We sought the strain along [010] under uniaxial stress at which the band gap of Zr3HfO8 (C2/m) reaches 6.29 eV within 0.01 eV, using PBE0@PBE calculations in GPAW. Structural relaxation had been carried out beforehand using PBEsol. Calculations are available only at the following settings: -4.5, -3, -1.5 and 0 %.

The search started at −4.5 % with a result of 6.19 eV.

The first run used the extreme setting and returned a value that was too low. This left settings on a single side of it, of which −3 % was tried next. The result was 6.29 eV.

This lies within the tolerance of the target value, and the search therefore stops here.